Among 11 crystals that contain tantalum, we look for a refractive index of 2.212, with a tolerance of 0.030. The refractive index is calculated with r2SCAN in the unnamed code, one crystal after another.

The minimum direct gap of each candidate is known from previous calculations and is given in the table.

```
candidate                  minimum direct gap (eV)
ScTa3O9 (Pnma)                                 3.2
Sr3Ta2O8 (R-3m)                                4.9
TaNbGa2O8 (P2)                                 3.9
LiTaO3 (R3c)                                   4.4
TaNbBi2O8 (P2)                                 2.7
TaNbH2O6 (R-3)                                 3.1
Li3TaO4 (Pmn2_1)                               6.2
Li2TaNbO6 (R-3)                                3.5
Mg2TaAlO6 (Fm-3m)                              2.5
LuTa2InO8 (P2)                                 4.3
TaAgO3 (cubic perovskite)                      2.7
```

The choice is guided by a trend seen in earlier results for crystals that contain tantalum: a larger minimum direct gap mostly means a lower refractive index.

We start with TaNbBi2O8, which gives 2.452. The result is above the target. Next is TaNbGa2O8, with a larger minimum direct gap of 3.9 eV, which gives 2.196. The search ends here, since this crystal is the one sought.